We want to find, among 8 crystals that contain potassium, one whose volume per atom is 12.301 Å³ to within 0.800 Å³. Each candidate is calculated in turn with HSE06 in VASP.

We already have the mean atomic mass for all candidates, and it is listed here.

| candidate | structure | mean atomic mass (u) |
|---|---|---|
| KMg2GaS4 | I-42m | 36 |
| KScS2 | R-3m | 37 |
| KNbO3 | cubic perovskite | 36 |
| KLiCdTe2 | I-4m2 | 83 |
| KLiHgTe2 | I-4m2 | 100 |
| Rb2KNb3O9 | P3m1 | 42 |
| KZnP | P6_3/mmc | 45 |
| KNaNb2O6 | P4/mmm | 34 |

The choice is guided by a pattern seen in earlier results for crystals that contain potassium: a higher mean atomic mass mostly comes with a larger volume per atom.

Starting with Rb2KNb3O9, the volume per atom is 13.407 Å³. The target lies below this value. The next crystal should have a lower mean atomic mass, and KScS2, at 37 u, is chosen. Its result is 23.053 Å³. For KScS2 the result went away from the target despite its mean atomic mass, a reminder that the rule of thumb is only rough. The search continues. Because the result is too high, we choose KNaNb2O6 next, whose mean atomic mass of 34 u is lower. Its value is 12.374 Å³. This is the crystal we were looking for, so the search ends here, after three runs.